Among 9 films with (11-20) faces, one is sought whose ionisation energy lies within 0.1 eV of 3.9 eV. The ionisation energy is obtained candidate by candidate from LDA calculations in SIESTA. Before these calculations, the structures were relaxed with HSE06.

The band gap of each candidate is known from earlier calculations and is listed below.

| candidate | crystal structure | film | band gap (eV) |
|---|---|---|---|
| ZnHgS2(11-20) | R3m | 4.0 Å | 2.2 |
| RbGaSbH(11-20) | P3m1 | 6.5 Å | 1.0 |
| ZnInAsSe(11-20) | R3m | 16.7 Å | 0.8 |
| BaMg2As2(11-20) | P-3m1 | 8.9 Å | 1.3 |
| Zn2Cd2SeS3(11-20) | R3m | 10.0 Å | 1.8 |
| CuScO2(11-20) | R-3m | 9.6 Å | 2.4 |
| Mg3N2(11-20) | R-3c | 8.1 Å | 0.6 |
| MgSnPbSe3(11-20) | P3m1 | 8.3 Å | 1.3 |
| ZnInAsTe(11-20) | R3m | 4.3 Å | 1.8 |

Within films with (11-20) faces, earlier work shows that a higher ionisation energy is mostly found together with a larger band gap, and candidates are chosen accordingly.

1. The search begins with Mg3N2(11-20), which gives 2.7 eV.
2. The value lies below the target, so BaMg2As2(11-20), whose band gap of 1.3 eV is larger, is calculated next, giving 4.0 eV.

The result falls within the tolerance of the target, so this is the crystal being sought.